## Searching crystals of 5 elements for a crystal with a target mean nearest-neighbour distance

Among 14 crystals of 5 elements, I searched for one whose mean nearest-neighbour distance is 2.66 Å to within 0.03 Å. Each candidate was calculated separately with r2SCAN in VASP 6.6.1. I list the candidates with their mean atomic mass, which was available before the search.

\begin{tabular}{lr}
\hline
candidate & mean atomic mass (u) \\
\hline
ZrHfTi2Si4Ge4 (P2) & 64 \\
KLaZrTiO6 (I-4) & 41 \\
K2Na2H4Se3S (Cm) & 33 \\
MgCuAgSiS4 (I-4) & 44 \\
Cd2GeSnAsP3 (Cm) & 73 \\
Cd2Bi2S4IBr (Cm) & 98 \\
MgZn5TeSe3S2 (Pm) & 65 \\
Ga2In2SbAsP2 (P1) & 78 \\
TaNbW2Si6Ge2 (Pm) & 80 \\
CdSiGeSnO7 (P1) & 40 \\
CaLaTiFeO6 (F-43m) & 38 \\
Zr2HfTiNbN5 (Imm2) & 57 \\
ZnCu2GeSe2S2 (Fmm2) & 61 \\
Y2Sc2ZrHfO10 (Cm) & 44 \\
\hline
\end{tabular}

Earlier results for crystals of 5 elements link the two properties: a higher mean atomic mass mostly means a larger mean nearest-neighbour distance. I pick the candidate accordingly. Starting candidate: CdSiGeSnO7, result 1.76 Å. The result is below the target. Next came TaNbW2Si6Ge2, with a higher mean atomic mass of 80 u, which gave 2.64 Å. This crystal is the one I was looking for.